## Searching crystals of space group Pm for a chosen Debye temperature

Among 12 crystals of space group Pm, we search for one whose Debye temperature equals 149.7 K to within 10.0 K. Each candidate is calculated in turn with PET-MAD-S 1.6 in UPET 0.3.1. Each candidate's mean atomic mass, known beforehand, appears in the table below.

```
candidate,mean atomic mass (u)
Ga2In2SbAs2P,84.0
AlGa5As3P2N,56.4
ZrHf4TiN4,90.9
Y2GaBSb4,93.2
Zr3TaSi2Ge2,82.0
Al5InSb5As,77.8
ScAlGa2N4,33.4
Cu2AgAu3Sn2,132.9
ZrTiTa2Si3Ge,82.2
Cu3AgSb4S8,65.1
Cs4Pb4I9Br3,137.1
Cd4TeSe2S,95.9
```

Among crystals of space group Pm, a higher mean atomic mass has mostly gone together with a lower Debye temperature in earlier results, and the search makes use of this.

We begin with Cu3AgSb4S8, for which the calculation gives 245.9 K.

Since the value is too high, we move to a crystal with a higher mean atomic mass, namely Ga2In2SbAs2P at 84.0 u. Its result is 270.5 K.

For Ga2In2SbAs2P, the value moved the wrong way despite its mean atomic mass, which shows that other factors play a part. The search goes on. Being above the target, this result leads us to Cd4TeSe2S, which has a higher mean atomic mass of 95.9 u. The calculation returns 172.3 K.

As the value is too high, the next candidate should have a higher mean atomic mass. For Cu2AgAu3Sn2, with 132.9 u, the calculation gives 146.6 K.

This crystal is therefore the one being looked for, and the search stops.